### Selecting the biaxial strain in the (0001) plane for a given mean nearest-neighbour distance in AlGaInP3 (P3m1)

This section seeks the biaxial strain in the (0001) plane for which AlGaInP3 (P3m1) attains a mean nearest-neighbour distance of 2.3958 Å, allowing a deviation of 0.0020 Å. The mean nearest-neighbour distance is calculated with PBE using ABINIT. Runs were possible at -3, -2, -1 and 0 % only, and the discussion below is confined to these settings.

A first run is made at -3 %, yielding 2.3906 Å. At -1 %, the calculation gives 2.4063 Å. This setting was selected because the preceding value was too low and because stretching a crystal usually moves its atoms apart. Drawing a straight line through the two most recent results, the target would be met at approximately -2.3 %. The calculation is therefore made at -2 %, the nearest available setting, and gives 2.4001 Å. The search ends without a setting that meets the tolerance. The settings -3 % and -2 % are adjacent, and their results enclose the target of 2.3958 Å, but both lie outside the permitted deviation. The closest result is that of -2 %, namely 2.4001 Å. Interpolating linearly between the two gives an estimate of about -2.5 %.

The runs described above are collected in the table below, in the order in which they were carried out.

| strain (%) | mean nearest-neighbour distance (Å) |
|---|---|
| -3 | 2.3906 |
| -1 | 2.4063 |
| -2 | 2.4001 |